At which biaxial strain in its plane does the mean nearest-neighbour distance of GaInSe2 (single layer) reach 2.563 Å, within 0.002 Å? Calculations with PBEsol in VASP 6.6.1 answer this. Only a discrete set of settings can be examined here, namely 0, +1.2, +2.4 and +4.8 %.

At 0 %, the starting point, the result is 2.554 Å. It helps here to recall that stretching a crystal usually moves its atoms apart. The value obtained so far is too low, so the next run uses +1.2 %, on the side this indicates, and yields 2.564 Å. The result meets the target of 2.563 Å within the tolerance, which ends the search after two runs. Between the runs, interpolation puts the point where the value is exactly 2.563 Å at about +1.08 %.